Screening crystals of space group I4mm for a target net spin moment per atom

We have 12 crystals of space group I4mm. We want one with a net spin moment per atom of 0.758 μB, give or take 0.030 μB. Each candidate is calculated in turn, using PBE in SIESTA. All structures had already been relaxed with PBEsol. The calculations here used those structures. From earlier calculations, we have the following values of density of states near the Fermi level.

| candidate | DOS within 0.2 eV of the Fermi level (states/eV per atom) |
|---|---|
| Al3FeCo2Ni2 | 0.5 |
| Zr2VCN2 | 0.6 |
| CoNi2Pd2 | 1.3 |
| SrCaVO4 | 0.3 |
| SrMnOsO4 | 0.4 |
| CoNiPd | 1.0 |
| CsFe2SiAs | 0.8 |
| CaVPbO4 | 0.3 |
| BaCaVO4 | 0.4 |
| Co3IrRu | 1.2 |
| RuWO5 | 0.7 |
| CoNiCu | 0.8 |

In earlier results for crystals of space group I4mm, density of states near the Fermi level and net spin moment per atom mostly rise together. So we pick candidates by their density of states near the Fermi level.

We begin with Al3FeCo2Ni2. Its calculated net spin moment per atom is 0.645 μB. To bring the value up, the next candidate has a higher density of states near the Fermi level: Zr2VCN2 (0.6 states/eV per atom). The result is 0.200 μB. The result for Zr2VCN2 moved away from the target. This goes against the rule of thumb. So the density of states near the Fermi level is not all that counts. We carry on. With the result below the target, the search moved to CoNi2Pd2, whose density of states near the Fermi level is higher at 1.3 states/eV per atom, and obtained 0.754 μB. So this is the crystal that matches the target of 0.758 μB. The search ends.